# Looking for the pressure that gives Be (hcp) the wanted Grüneisen parameter

At which pressure does the Grüneisen parameter of Be (hcp) come to 1.31, give or take 0.02? We answer this with PET-OMAD-S runs in UPET. The available settings are limited to 0, 1.5, 3, 4.5 and 6 GPa, and the answer must be sought among these.

We started at 0 GPa and got 1.37. Since the first run already used an extreme setting and its value was too high, the search can only move one way. 1.5 GPa is next and gives 1.31. That meets the target: 1.5 GPa gives 1.31, after two runs.